A search was made for the biaxial strain in the (0001) plane at which the density of Na2TaNbO6 (R3) equals 5.50 g/cm³ to within 0.02 g/cm³, using PBE as implemented in the unnamed code. Only the settings -3, -1.5, 0, +1.5 and +3 % can be examined, as the runs are restricted to these values.

The search begins at 0 %, where the value is 5.63 g/cm³.

Because stretching a crystal usually lowers its density, a result that is too high points to the side of the range where +3 % lies, and the run at that setting gave 5.39 g/cm³.

A straight line through the last two results reaches the target at about +1.6 %. The nearest available setting is +1.5 %, which gives 5.51 g/cm³.

This is close enough to the target of 5.50 g/cm³, and the search ended after three runs.